Which of these 12 crystals of space group P4/mmm has a density of 3.3 g/cm³, within 0.4 g/cm³? To find out, I calculate the density for one candidate at a time with AM05 in SIESTA 5.4.2.

The table below gives the known mean atomic mass of each candidate.

| candidate | mean atomic mass (u) |
|---|---|
| Ca2ZrSnO6 | 38.6 |
| La6MgInC2 | 99.7 |
| Na2BrCl | 40.3 |
| InAuPd2 | 131.2 |
| SrCaCu2O4 | 39.8 |
| NbW | 138.4 |
| LiCdAu6 | 162.6 |
| TaP4 | 61.0 |
| CsMg4As2P | 51.4 |
| MgIn | 69.6 |
| ReWO6 | 58.3 |
| HfSF2 | 62.1 |

For crystals of space group P4/mmm, earlier results suggest that the mean atomic mass and the density mostly rise together: a higher mean atomic mass tends to mean a higher density. I chose the candidates with this in mind. The first candidate was MgIn, with a density of 5.1 g/cm³. Since the result is above the target, I moved to a lower mean atomic mass and took CsMg4As2P (51.4 u), which gave 3.2 g/cm³. That matches the target of 3.3 g/cm³ within the tolerance, so this is the crystal I was looking for. It took two runs to find it.